## Target elastic constant C44 among crystals that contain titanium

Using PBEsol in the unnamed plane-wave code, I calculate the elastic constant C44 of 13 crystals that contain titanium one at a time until one gives 83 GPa within 4 GPa. Earlier calculations provide the formation energy for each candidate, as follows.

```
candidate,formation energy (eV/atom)
Ti2AlRu (P4/mmm),-0.5044
TiAl10W (P312),-0.1738
TiNiGe (half-Heusler),-0.7485
TiAlCuRh (P4mm),-0.5667
TiCoAg2 (P4mm),-0.0348
BaSrHfTiO6 (P4_2/mmc),-3.3050
Ti3GaN2 (P6_3/mmc),-1.5342
TiGaAgRu (I-4m2),-0.2476
Ti3Co4Ag (R-3m),-0.2838
TiMnRhGe (F-43m),-0.6247
Ti3Co4Cu (R-3m),-0.3598
HfTiN2 (P4/nmm),-1.8696
HfTiN2 (R3m),-1.5215
```

Among crystals that contain titanium, those with a higher formation energy have mostly shown a lower elastic constant C44 in earlier results. I relied on this when selecting candidates.

My first calculation is for Ti3Co4Ag and gives 41 GPa.

The result is too low. I move to a lower formation energy and try HfTiN2 (R3m) (−1.5215 eV/atom), which gives 81 GPa.

With this result, the search is complete. This is the crystal I was after.